## Tuning the lattice parameter a of Ba2TeO (P3m1) by pressure

For Ba2TeO (P3m1), the pressure is varied until the lattice parameter a comes within 0.0100 Å of 4.3967 Å, with each setting calculated in SevenNet at the SevenNet-0 level. No setting other than 0, 1.5, 3 and 4.5 GPa can be used in a run.

A first calculation at 4.5 GPa yields 4.3698 Å.

So far the result is too low. It is known that pressure usually shortens the lattice parameters. The search is therefore moved to 1.5 GPa, and 4.6006 Å is obtained.

With the target between the values found at 1.5 GPa and 4.5 GPa, the search continues at 3 GPa, where the result is 4.4440 Å.

No setting meets the tolerance. The target of 4.3967 Å lies between the results for the neighbouring settings 3 GPa and 4.5 GPa, but neither result is close enough. The closest is 4.5 GPa, with 4.3698 Å. A straight line between the two results reaches the target at about 4.0 GPa.